The target is a minimum optical phonon frequency of 315 cm⁻¹ for YC2 (I4/mmm), within 1 cm⁻¹. The setting to vary is the strain along [001] under uniaxial stress. Each run uses r2SCAN in the unnamed plane-wave code. The available settings are -3, -2, -1 and 0 %. No others can be used.

First run: at 0 %, the value is 328 cm⁻¹.
An extreme setting was tried first. The value there is too high. Only one direction is left open. Setting -2 % is run next. It yields 320 cm⁻¹.
A straight line through the last two runs reaches the target at about -3.2 %. The nearest available setting is -3 %. It gives 315 cm⁻¹.
This is within the tolerance. The search ends.